# Searching among single layers that contain oxygen for a wanted work function

Out of 14 single layers that contain oxygen, we look for a crystal whose work function comes to 7.53 eV, allowing 0.10 eV. Its work function is computed candidate by candidate with PBE+D3(BJ) in VASP. The table below lists, for each candidate, the mean nearest-neighbour distance obtained in earlier calculations.

```
candidate  mean nearest-neighbour distance (Å)
CrCo3O8                                   1.88
Sc4CCl4O                                  2.39
CrNiO4                                    1.90
MoSO                                      2.25
VClO                                      2.08
NdIO                                      2.69
TiBrO                                     2.18
VBrO                                      2.14
V2CO2                                     1.82
VMn3O8                                    1.92
Mn2FeO6                                   1.90
RuCl2O                                    2.11
Sr2CuI2O2                                 2.57
FeCoO4                                    1.88
```

Since earlier results for single layers that contain oxygen show that a larger mean nearest-neighbour distance mostly goes with a smaller work function, the mean nearest-neighbour distance of each candidate serves as a guide in choosing which one to try. Taking NdIO first, we obtain 5.18 eV. Because the last value is too low, the next candidate should have a smaller mean nearest-neighbour distance. VBrO, at 2.14 Å, is chosen and yields 4.93 eV. The calculation for VBrO goes against the rule of thumb, since the result moved away from the target. Other factors besides the mean nearest-neighbour distance matter, but we continue the search. Being below the target, the result points toward a smaller mean nearest-neighbour distance, so we calculate CrCo3O8 (1.88 Å) and find 7.53 eV. With that, the search is over, since this crystal matches the target within the tolerance after three runs.